Which of 13 crystals that contain aluminium has a minimum direct gap of 0.72 eV, within 0.09 eV? The minimum direct gap is calculated with rev-vdW-DF2 in VASP, one candidate at a time.

The mean atomic mass of the candidates, known in advance, is listed below.

| candidate | structure | mean atomic mass (u) |
|---|---|---|
| AlSnPS | P3m1 | 52 |
| AlHO2 | Cmc2_1 | 15 |
| AlBN2 | R32 | 16 |
| AlGa2BN4 | P-42m | 29 |
| AlB3As2N2 | Pmm2 | 30 |
| InAlN2 | P3m1 | 42 |
| AlB3N4 | Imm2 | 14 |
| NbAlTe4 | I222 | 105 |
| YAlBN3 | Cmcm | 28 |
| AlSbO3 | P4mm | 39 |
| AlGePS | P3m1 | 41 |
| AlGaSbP | Pmm2 | 62 |
| AlB2N3 | R-3c | 15 |

The search is guided by a trend seen in earlier results for crystals that contain aluminium: where the mean atomic mass is higher, the minimum direct gap is mostly smaller.

1. The first candidate is AlSbO3, with a minimum direct gap of 2.03 eV.
2. The value is too high. With a higher mean atomic mass of 62 u, AlGaSbP is next and gives 0.32 eV.
3. The last two results, joined by a straight line, call for a mean atomic mass near 57 u. Among those left, AlSnPS (52 u) is closest. It gives 0.73 eV.

This crystal meets the target of 0.72 eV within the tolerance and is the one that was looked for.